We want the thickness of a film with (11-20) faces at which the electron affinity of ZnCdSe2 (R3m) reaches 4.38 eV, within 0.04 eV. PBE calculations in VASP answer this. The runs exist for 4.2, 8.4, 12.6 and 16.8 Å, and for no other settings.

Run one uses 16.8 Å and yields 4.48 eV. The first run used a setting at one end of the range and gave a value that is too high. Only settings on one side remain. The next run therefore uses 12.6 Å, which gives 4.37 eV. That is close enough to 4.38 eV, and we stop here after two runs.